We sought the biaxial strain in the (0001) plane at which the volume per atom of MgZnSiGeO6 (R3) reaches 9.76 Å³, within 0.04 Å³. The volume per atom was calculated with PBE in the unnamed plane-wave code. Only -3, -1.5, 0, +1.5 and +3 % are available as settings for the runs.

Starting at 0 %, we obtain 9.68 Å³.

It is known that stretching a crystal usually gives it more volume. The result so far was too low, so the next setting was +3 %. This gave 10.11 Å³.

Between 0 % and +3 % the result crosses the target, so the next setting is +1.5 %. It gives 9.89 Å³.

Neither 0 % nor +1.5 % gives a result within the tolerance, although the two settings are neighbours and the target of 9.76 Å³ lies between their results. The best result is 9.68 Å³, for 0 %. A straight line through both results reaches the target at roughly +0.6 %.